The question was which of 10 crystals of two elements has a volume per atom of 11.605 Å³, to within 0.700 Å³. I calculated the volume per atom for one candidate at a time with SG4 in VASP. The mean atomic mass of every candidate is already known and is listed below.

```
candidate          mean atomic mass (u)
GaSb (rock salt)                  95.74
GeC (Iba2)                        42.32
W3Mo (Fm-3m)                     161.87
SnO2 (rutile)                     50.24
Nb3Ni4 (I4/mmm)                   73.36
BaPb2 (CdI2 type)                183.91
Al5Pt (I4/mcm)                    55.00
AgAu (P4/nmm)                    152.42
InTe (I4/mmm)                    121.21
SnO2 (I4_1/amd)                   50.24
```

Among crystals of two elements, a higher mean atomic mass usually goes with a larger volume per atom, at least in earlier results. That steered which candidates I picked.

1. The first candidate was W3Mo, with a volume per atom of 15.657 Å³.
2. Since the result is above the target, I picked InTe, whose mean atomic mass is lower, at 121.21 u. It came out at 28.689 Å³.
3. So InTe broke the rule of thumb by moving away from the target, and the mean atomic mass isn't all that matters. The search carries on from here. With the result too high, I turned to GeC, which has a lower mean atomic mass (42.32 u), and obtained 11.293 Å³.

This crystal fits the target, so no further candidates needed checking.